Here I determine, with r2SCAN calculations in GPAW 26.7.0, the pressure at which Ni4GeSn (P-6m2) has a density of 9.62 g/cm³ within 0.02 g/cm³. Runs were possible only at 0, 2.5, 5 and 7.5 GPa, so the answer is limited to these settings.

My first run is at 0 GPa and yields 9.37 g/cm³. The value so far is too low. Since pressure raises the density, I moved to 5 GPa, which gave 9.62 g/cm³. This is within the tolerance, so I stopped after two runs.